We seek the biaxial strain in the (001) plane for which the minimum direct gap of Ge2SiN4 (P2_1/m) equals 2.88 eV within 0.01 eV. The calculations are done with LDA using Quantum ESPRESSO 7.5. The crystal structures were relaxed beforehand with r2SCAN. Calculations could be carried out at 0, +0.5, +1 and +1.5 % and at no other settings.

A first calculation at 0 % returns 2.97 eV. Since the first setting lies at one end of the range, a result that is too high leaves only one side open. The search moves to +0.5 %. This run gives 2.93 eV. Fitting a straight line to the last two runs points to about +1.13 %. We take +1 % as the nearest option. The result is 2.88 eV. The result is within the tolerance. No further runs are needed.